Tuning the band gap of KAlSiO4 (P31c) by biaxial strain in the (0001) plane

For KAlSiO4 (P31c) we search for the biaxial strain in the (0001) plane that gives a band gap of 8.84 eV within 0.01 eV. Each run is a GLLB-SC calculation in GPAW. We did not relax the structures again here. They come from an earlier relaxation with PBEsol. Calculations can be done at -3, -2, -1 and 0 %, and at no other setting.

A first calculation at 0 % yields 8.63 eV. With the first run at an end of the range and its value too low, there is just one side left to search. Next in line is -1 %, giving 8.71 eV.

Drawing a straight line through the last two points puts the target near -2.6 %. So we go to -3 %, which gives 8.84 eV. This is close enough to the target of 8.84 eV, and the search stops after three runs.